Determination of the strain along [100] under uniaxial stress that yields a prescribed minimum direct gap in Sr2In2O5 (Ima2)

At which strain along [100] under uniaxial stress does the minimum direct gap of Sr2In2O5 (Ima2) come to 2.232 eV, within 0.004 eV? This is determined below with HSE06@PBE in GPAW 26.7.0. The geometries used here had been obtained beforehand by relaxation with r2SCAN. The settings considered here are restricted to -0.8, 0, +0.8 and +1.6 %.

An initial run is made at 0 % and results in 2.291 eV. The value is too high. To determine which way the setting should be changed, a further run is performed at +1.6 %, which gives 2.234 eV. With this value, the target of 2.232 eV is met within the tolerance, so the search was ended after two runs.